# Thickness of a film with (10-10) faces as a control on the mean nearest-neighbour distance of Mg (hcp)

This section traces a search for the thickness of a film with (10-10) faces at which the mean nearest-neighbour distance of Mg (hcp) equals 3.149 Å, within 0.003 Å, based on PET-MAD-S 1.6 calculations performed in UPET 0.3.1. No settings other than 5.5, 11, 16.5 and 22 Å were considered in the runs.

Starting at 16.5 Å, the result is 3.142 Å. That falls short of the target. To learn which way the value moves, a second run is made at 5.5 Å, yielding 3.099 Å. The direction of that step was wrong. Trying 22 Å on the other side instead, the result is 3.150 Å. With the result now inside the tolerance, the search ends. It required three runs in all.